We want the pressure at which the density of states near the Fermi level of LiCu4As2P (P4/mmm) comes to 0.454 states/eV per atom, give or take 0.010 states/eV per atom, and we are finding it with optB86b-vdW in VASP. The crystal structures were relaxed beforehand with PBEsol. The available settings are 0, 4, 8, 12 and 16 GPa, and nothing in between can be run.

We started at 8 GPa and got 0.338 states/eV per atom. Too low so far. To see which way the value moves, we ran a second point at 4 GPa and got 0.454 states/eV per atom. That is within the tolerance, so the search ends here after two runs.